The aim of this series is to determine at which biaxial strain in the (0001) plane the mean nearest-neighbour distance of Ga3PN2 (P3m1) reaches 2.0321 Å, within 0.0006 Å. Calculations with r2SCAN in VASP are used to answer this. It should be noted that results can be obtained only at -1.2, 0, +1.2 and +2.4 %.

The initial run was made at +1.2 % and produced 2.0304 Å.

The value obtained so far is too low. Since stretching a crystal usually moves its atoms apart, the next run was made at +2.4 %, which gives 2.0332 Å.

Between the neighbouring settings +1.2 % and +2.4 % the result passes the target of 2.0321 Å, yet neither setting lies within the tolerance. The nearest result is that of +2.4 %, namely 2.0332 Å. Interpolating linearly, the target would be reached at roughly +1.9 %.